Using MACE-MPA-0 in MACE, we look through 10 films that contain magnesium one by one for a surface energy of 0.94 J/m², within 0.04 J/m². Earlier calculations give the following mean nearest-neighbour distances for the candidates.

```
candidate,crystal structure,film,mean nearest-neighbour distance (Å)
MgPd(110),CsCl type,4.5 Å,2.7292
MgS(10-10),wurtzite,13.9 Å,2.4177
MgZn3Se2S2(11-20),P3m1,3.9 Å,2.3433
MgZnSeS(11-20),R3m,10.0 Å,2.4047
KMgAs(11-20),P6_3mc,6.7 Å,2.7643
Mg2ZnO3(010),Immm,8.6 Å,2.1210
MgReN2(11-20),P6_3/mmc,4.3 Å,2.0114
MgSiO3(001),C2/m,16.7 Å,1.7091
Mg3ZnO4(110),P4/mmm,6.4 Å,2.1229
MgZn2P2(11-20),P-3m1,7.8 Å,2.4643
```

Among films that contain magnesium, a larger mean nearest-neighbour distance has mostly gone with a lower surface energy in earlier results. We use this to choose the next candidate.

We start with MgReN2(11-20), which gives 1.27 J/m².

The result is too high. Choosing a larger mean nearest-neighbour distance, we take MgZn3Se2S2(11-20), whose mean nearest-neighbour distance is 2.3433 Å, and get 0.25 J/m².

The last two results, taken on a straight line, reach the target at a mean nearest-neighbour distance of approximately 2.1188 Å. The candidate closest to this value is Mg2ZnO3(010) (2.1210 Å), for which the result is 0.73 J/m².

Across three runs, nothing turned up. The results and the search rule together point to a mean nearest-neighbour distance somewhere between 2.0114 Å and 2.1210 Å, and no remaining candidate has a value there. Of those calculated, Mg2ZnO3(010) came closest, with 0.73 J/m².